Goal: find among 11 films with (100) faces one with a work function of 4.64 eV within 0.03 eV. Candidates are calculated one after another using PBEsol in VASP 6.6.1.

The mean nearest-neighbour distance of each candidate is known from earlier calculations. The table below lists them.

```
candidate       crystal structure                    film  mean nearest-neighbour distance (Å)
CoCu(100)                  P4/nmm                   7.1 Å                                2.381
NbWSi2Ge2(100)                  –  8 Å, Ge at the surface                                2.609
MoO2(100)                P4_2/mnm                   9.2 Å                                1.945
NdRh2Si2(100)              I4/mmm                   4.1 Å                                2.450
Co6Pd(100)                   C2/m                   7.8 Å                                2.355
BaCu2AsP(100)                I4mm                   8.2 Å                                2.507
CoPtSiGe(100)                P2_1                   9.5 Å                                2.355
Mn3FeAs2(100)                   –  7 Å, Fe at the surface                                2.409
LiLaBi2(100)               P4/nmm                   9.1 Å                                2.925
InAgBi(100)                  Imm2                   4.8 Å                                2.967
MnGaFeBi(100)              Pmn2_1                   6.2 Å                                2.532
```

Earlier results for films with (100) faces show a trend. Those with a larger mean nearest-neighbour distance mostly have a smaller work function. This guides the choice of the next candidate. First: Mn3FeAs2(100). Result: 4.34 eV. The result is below the target. MoO2(100) has a smaller mean nearest-neighbour distance (1.945 Å) and is tried next. It gives 4.66 eV. This crystal fits. The search is complete after two runs.